# Search for the pressure that sets the mean nearest-neighbour distance of BaTiSO2 (P4/mmm)

Using PBEsol+U in SIESTA 5.4.2, runs at several settings of the pressure are made until the mean nearest-neighbour distance of BaTiSO2 (P4/mmm) lies within 0.0020 Å of 2.2774 Å. The available settings are limited to 0, 2.5, 5 and 7.5 GPa.

The first run, at 0 GPa, gives 2.2907 Å.

So far the value is too high. The next setting, 5 GPa, is chosen on the side indicated by the fact that pressure usually brings the atoms closer together, and it gives 2.2638 Å.

A linear estimate from the last two runs places the target near 2.5 GPa. The closest setting that can be run is 2.5 GPa, and it gives 2.2767 Å.

This run is within the tolerance, and the search concludes after three runs.